To find the pressure at which Si5GeN8 (I-4) has a volume per atom of 9.57 Å³ (within 0.02 Å³), I ran PBEsol calculations in VASP 6.6.1. We can run the calculations at 0, 4, 8 and 12 GPa and at no other setting.

The first run is at 0 GPa and gives 9.88 Å³.

So far the value is too high. The next setting follows from the fact that pressure lowers the volume per atom, which points to 8 GPa. Its result is 9.58 Å³. That is within the tolerance, so the search stops here.